We sought the biaxial strain in the (100) plane at which the band gap of ZrO2 (Pca2_1) reached 5.357 eV to within 0.010 eV, using HSE06 calculations in VASP. Before these calculations, the crystal structures were relaxed with PBEsol. Runs were possible only at -1, 0, +1 and +2 %.

The search began at −1 %, with a result of 5.573 eV. Because the first run, at an extreme setting, already gave a value that was too high, the search could only move in one direction. 0 % came next and gave 5.554 eV. The last step went the right way but not far enough, so the next run was at +2 %. It gave 5.351 eV. This met the target of 5.357 eV within the tolerance after three runs in total.

The runs are listed below in the order in which they were done.

| strain (%) | band gap (eV) |
|---|---|
| −1 | 5.573 |
| 0 | 5.554 |
| 2 | 5.351 |